## Selection of a crystal from crystals that contain boron by its estimated Vickers hardness

The search is for a crystal among 10 crystals that contain boron whose estimated Vickers hardness is 32.95 GPa within 0.90 GPa. Calculations with PBEsol in Quantum ESPRESSO are done for one candidate at a time.

The following table lists the previously calculated bulk modulus of each candidate.

| candidate | structure | bulk modulus (GPa) |
|---|---|---|
| InB2PN2 | I-4m2 | 189 |
| Ga2BP3 | I-4m2 | 105 |
| GaBP2 | R3m | 112 |
| AlBN2 | P3m1 | 252 |
| B6PN5 | R3 | 316 |
| GaBN2 | P3m1 | 245 |
| AlB2N3 | I-4m2 | 302 |
| AlGaBP3 | P3m1 | 99 |
| GaBP2 | P-4m2 | 117 |
| B2PN | Pmc2_1 | 235 |

Earlier results for crystals that contain boron indicate that those with a higher bulk modulus mostly have a higher estimated Vickers hardness, and the choice was guided by this. Starting with AlBN2, a value of 21.71 GPa is found. As the result is below the target, B6PN5 was chosen next for its higher bulk modulus (316 GPa). This gives 44.82 GPa. A linear estimate from the last two results places the target near a bulk modulus of 283 GPa. The closest remaining candidate is AlB2N3, at 302 GPa, which gives 33.49 GPa. With the target of 32.95 GPa matched within tolerance, the search ends at this crystal after three runs.